# Locating the pressure at which WSiO5 (I4mm) attains a given volume per atom

The aim of this series is to determine at which pressure the volume per atom of WSiO5 (I4mm) reaches 14.52 Å³, within 0.03 Å³. Calculations with PBE in VASP 6.6.1 are used to answer this. It should be noted that results can be obtained only at 0, 1.5, 3 and 6 GPa.

The initial run was made at 3 GPa and produced 14.79 Å³. Because pressure lowers the volume per atom, a value that is too high indicates which side of the range to pursue. The run at 6 GPa was chosen on that basis and yields 14.52 Å³. This value agrees with the target of 14.52 Å³ within the tolerance, and the search ends here.